The task: among 13 crystals of three elements, find one whose minimum direct gap is 3.869 eV, within 0.100 eV. We run LDA in SIESTA 5.4.2 for one crystal at a time. First, the formation energy of every candidate. Earlier calculations give these values:

```
candidate         formation energy (eV/atom)
Sn2SeS3 (Pmn2_1)                      -0.512
MgPbS2 (Pmmn)                         -1.115
Ca2SbI (P3m1)                         -1.446
CaWO4 (I4_1/a)                        -3.158
LiBiO3 (R3c)                          -1.540
MgSiO3 (C2/c)                         -3.169
Ga7As5P2 (R3m)                        -0.344
CdSO4 (Cmcm)                          -1.592
Al2PN (Cm)                            -1.045
Be2PI (P3m1)                          -0.237
HfSeS (P3m1)                          -1.599
InBi3S6 (R3m)                         -0.561
GeSb2O6 (P-31m)                       -1.432
```

Earlier results for crystals of three elements show that those with a higher formation energy mostly have a smaller minimum direct gap. We use this to guide the choice.

The first candidate is Al2PN. Its minimum direct gap comes out as 0.644 eV. This is too low, so we go to a crystal with a lower formation energy. That is CaWO4, with -3.158 eV/atom. Its result is 3.907 eV. This is the crystal we were looking for.